**Search for a target surface energy in a set of films with (11-20) faces**

The aim is to find, among 13 films with (11-20) faces, a crystal whose surface energy is 2.80 J/m² to within 0.10 J/m². Candidates are calculated one after another using LDA in Quantum ESPRESSO 7.5.

For each candidate, the mean nearest-neighbour distance has already been calculated. These values are as follows.

| candidate | crystal structure | film | mean nearest-neighbour distance (Å) |
|---|---|---|---|
| SbAs(11-20) | R3m | 10.1 Å | 2.6236 |
| YScAlN3(11-20) | P3m1 | 4.7 Å | 2.0371 |
| MgHgSe2(11-20) | P3m1 | 4.3 Å | 2.5014 |
| WMoN2(11-20) | P6_3/mmc | 5.6 Å | 2.0579 |
| InNi4Sb(11-20) | P-6m2 | 8.4 Å | 2.4671 |
| TiVCN(11-20) | R3m | 5.8 Å | 1.9369 |
| InN(11-20) | wurtzite | 5.3 Å | 2.0686 |
| Ti3NbN4(11-20) | R-3m | 7.4 Å | 2.0057 |
| CoIrRu(11-20) | P3m1 | 6.6 Å | 2.4383 |
| GaAl3As4(11-20) | R3m | 8.0 Å | 2.4172 |
| TaNbN2(11-20) | P-6m2 | 8.8 Å | 2.1267 |
| RbScO2(11-20) | R-3m | 8.0 Å | 2.2049 |
| SrPtAs(11-20) | P6_3/mmc | 8.4 Å | 2.6159 |

The selection is guided by a trend seen in earlier results for films with (11-20) faces: those with a larger mean nearest-neighbour distance tend to have a lower surface energy. TiVCN(11-20) is calculated first. Its surface energy is 3.38 J/m². The result is too high, so a crystal with a larger mean nearest-neighbour distance is taken next: InN(11-20), with a mean nearest-neighbour distance of 2.0686 Å. It gives 1.68 J/m². The straight line through the two most recent results reaches the target near a mean nearest-neighbour distance of 1.9818 Å. Ti3NbN4(11-20), with 2.0057 Å, is the closest candidate left. Its result is 3.14 J/m². On a linear estimate from the last two results, a mean nearest-neighbour distance of roughly 2.0203 Å is required. The nearest remaining candidate is YScAlN3(11-20), at 2.0371 Å, which yields 2.74 J/m². With this result inside the tolerance, the crystal is identified and the search stops.